Which of 12 crystals with the wurtzite structure has a bulk modulus of 56.95 GPa, within 4.00 GPa? We calculate the bulk modulus of one candidate at a time with PBE in GPAW 26.7.0.

The following table collects the mean nearest-neighbour distance of each candidate, as known from earlier calculations.

| candidate | mean nearest-neighbour distance (Å) |
|---|---|
| MgTe | 2.82 |
| AlP | 2.38 |
| CdO | 2.22 |
| CuBr | 2.48 |
| MgS | 2.46 |
| InBi | 2.95 |
| InN | 2.18 |
| WN | 2.00 |
| BeSe | 2.24 |
| CdTe | 2.86 |
| HfS | 2.48 |
| InAs | 2.67 |

The search draws on a trend in earlier results for crystals with the wurtzite structure. Those with a larger mean nearest-neighbour distance mostly show a lower bulk modulus.

1. The first candidate is WN, and its bulk modulus comes out at 301.27 GPa.
2. To bring the value down, we try InBi, with a mean nearest-neighbour distance of 2.95 Å, which is larger. It returns 31.18 GPa.
3. Drawing a straight line through the latest two points, we expect the target at a mean nearest-neighbour distance of about 2.86 Å. CdTe, with 2.86 Å, is the nearest choice and returns 35.66 GPa.
4. A straight line through the last two results puts the target at a mean nearest-neighbour distance of about 2.43 Å. Of the remaining candidates, MgS comes nearest with 2.46 Å, and it gives 55.76 GPa.

That matches the target of 56.95 GPa, and the search ends after four runs.